Find the number of layers for which the electron affinity of MoSe2 (P6_3/mmc) equals 4.42 eV, within 0.01 eV. The calculations use LDA and run in SIESTA. The structures used here come from an earlier relaxation with rev-vdW-DF2. Calculations are available only at 1, 2, 3 and 4 layers.

First, a run at 3 layers. This gives 4.38 eV.
Too low. With one point we cannot tell which way to move. So we try 4 layers. The result is 4.42 eV.
This value is close enough to the target of 4.42 eV. The search stops here.